The question is which of 8 palladium-doped crystals has a change in volume per atom of -0.6 %, within 0.1 %. The change in volume per atom is calculated for one candidate at a time with PBEsol in GPAW.

Earlier calculations provide the distance to the site's neighbours for all candidates. These values are collected below.

<table>
<tr><th>candidate</th><th>crystal structure</th><th>defect</th><th>mean distance to neighbours (Å)</th></tr>
<tr><td>Ti2Al2RhRu3</td><td>P4/mmm</td><td>Pd-doped, cell of 32 atoms</td><td>2.8452</td></tr>
<tr><td>Ga2CuAgSe4</td><td>I-4</td><td>Pd-doped, cell of 32 atoms</td><td>2.4741</td></tr>
<tr><td>HfTiO4</td><td>I-4m2</td><td>Pd-doped, cell of 30 atoms</td><td>2.0145</td></tr>
<tr><td>CoNiSi2Ge2</td><td>R3m</td><td>Pd-doped, cell of 24 atoms</td><td>2.4888</td></tr>
<tr><td>NiRuSi2</td><td>P4/mmm</td><td>Pd-doped, cell of 32 atoms</td><td>2.7041</td></tr>
<tr><td>Zr2Rh</td><td>I4/mcm</td><td>Pd-doped, cell of 24 atoms</td><td>2.7967</td></tr>
<tr><td>Au</td><td>fcc</td><td>Pd-doped, cell of 27 atoms</td><td>2.8776</td></tr>
<tr><td>Al2Cu</td><td>I4/mcm</td><td>Pd-doped, cell of 24 atoms</td><td>2.5728</td></tr>
</table>

Among palladium-doped crystals, a larger distance to the site's neighbours has mostly gone with a smaller change in volume per atom in earlier results, and the choice is made accordingly. For Pd-doped Ga2CuAgSe4, the first candidate, the calculation gives 0.8 %. This is too high, so a crystal with a larger distance to the site's neighbours is taken next: Pd-doped Ti2Al2RhRu3, with a distance to the site's neighbours of 2.8452 Å. It gives 0.4 %. Since the value is too high, the search moves to a larger distance to the site's neighbours and takes Pd-doped Au (2.8776 Å), which yields -0.6 %. Since this crystal matches the target of -0.6 %, the search concludes with it.